The question for BaTiO3 (Amm2) is which pressure puts its lattice parameter b at 5.738 Å, allowing 0.009 Å either way. We find out with MACE-MPA-0 calculations in MACE 0.3.16. Calculations were possible only at 0, 2.5, 5 and 10 GPa.

At 0 GPa, the first calculation gives 5.794 Å. The value so far is too high. Since pressure usually shortens the lattice parameters, the next setting should lie on the side that corrects this, so we try 5 GPa, which gives 5.689 Å. Going by a straight line through the last two runs, the target lies at about 2.7 GPa. So the next run is at 2.5 GPa, the nearest possible setting, which gives 5.735 Å. With this result inside the tolerance, we can stop the search.

To keep track of them, the runs are listed here in the same order in which they were done.

```
pressure (GPa)	b (Å)
0	5.794
5	5.689
2.5	5.735
```